The search covers 8 crystals of space group F-43m that contain cadmium, with a density of states near the Fermi level of 0.755 states/eV per atom, within 0.008 states/eV per atom, as the aim. One candidate at a time is calculated with PBEsol in VASP.

For each candidate the volume per atom is known from earlier calculations and appears in the following table.

| candidate | volume per atom (Å³) |
|---|---|
| SrCdCuPd | 20.2 |
| Li2CdIr | 15.1 |
| BaCdCuPd | 22.3 |
| LaCdCuPd | 20.1 |
| Cd2AuSn | 21.4 |
| Li2InCd | 18.5 |
| KLaCd4 | 26.0 |
| ScAlCdCu | 16.8 |

Since earlier results for crystals of space group F-43m that contain cadmium mostly pair a larger volume per atom with a higher density of states near the Fermi level, the search is steered accordingly.

The calculation for BaCdCuPd, taken first, yields 0.427 states/eV per atom. The result is too low, which points to a larger volume per atom. The next candidate is therefore KLaCd4, with a volume per atom of 26.0 Å³, and it gives 0.750 states/eV per atom. With this value inside the tolerance, the search is complete after two runs.